The task is to find the biaxial strain in the (001) plane at which TiRu (CsCl type) has a volume per atom of 13.633 Å³, within 0.020 Å³, using PET-OMAD-S calculations in UPET. The search is confined to -2.4, -1.6, -0.8 and 0 %, as these are the only settings at which runs can be made.

The search opens at 0 %, with a result of 14.104 Å³. The result so far is too high, and physics points the way: stretching a crystal usually gives it more volume. Moving accordingly to -1.6 % gives 13.790 Å³. The last two points, joined by a straight line, suggest about -2.40 %. Taking the nearest setting, -2.4 %, the result is 13.643 Å³. That is within the tolerance, so the search ends after three runs.